For RuO2 (rutile), we look for the biaxial strain in the (001) plane at which the density of states near the Fermi level equals 0.613 states/eV per atom within a tolerance of 0.009 states/eV per atom. The answer is found by running PBEsol calculations in Quantum ESPRESSO at several settings. Runs can be carried out at -2.4, -1.2, 0, +1.2 and +2.4 % and at no other settings.

The first run, at +2.4 %, gives 0.695 states/eV per atom.

The search began at one end of the settings, where the result turned out too high. Only one direction was left open after that, and the following run, at +1.2 %, gave 0.609 states/eV per atom.

At +1.2 % the calculation gives 0.609 states/eV per atom, close enough to 0.613 states/eV per atom, and the search ends after two runs.

By interpolation between the calculated points, the value would be exactly 0.613 states/eV per atom at about +1.26 %.